We look for a crystal among 16 crystals of 5 elements whose band gap is 1.61 eV, to within 0.20 eV. Each candidate is calculated separately with HSE06, using VASP 6.6.1. The calculations used structures that had first been relaxed with r2SCAN. The table below lists the mean atomic mass of each candidate, which is already known.

```
candidate        structure  mean atomic mass (u)
BaSrZrTiO6           F-43m                  46.0
KLaZrSnO6            P-42c                  48.4
SrCaZrTiO6           F-43m                  36.3
AlGaIn2SbP3           Pmm2                  67.6
Sn2Pb4Te4SeS            Cm                 140.6
AlGaCu2Se2S2            C2                  55.7
La2HSeSF              P3m1                  68.1
SrCaZrHfO6           F-43m                  49.3
CuAgHgGeSe4           Aem2                  95.1
AlAgSiTeSe3             P1                  75.4
AlGaCu2Te2Se2           C2                  79.6
ZrHfTiRuN4              Pm                  59.3
Cd2Cu4Si2Te3Se5         Cm                  82.1
ScAl2CNO              R-3m                  23.5
Al2Ga2SbAs2P          Aem2                  62.0
Al4Cu4TeSe3S4           P1                  53.4
```

For crystals of 5 elements, earlier results indicate that the band gap is mostly smaller when the mean atomic mass is higher. The next candidate is chosen with this in mind.

1. For Cd2Cu4Si2Te3Se5, the first candidate, the band gap is 0.00 eV.
2. The result is below the target. We therefore choose a candidate with a lower mean atomic mass, namely AlGaCu2Se2S2 (55.7 u), and obtain 2.20 eV.
3. A straight line through the two latest points gives a mean atomic mass of about 62.8 u. The nearest candidate left is Al2Ga2SbAs2P (62.0 u), which gives 1.47 eV.

The search is complete: this is the crystal we were after, found after three runs.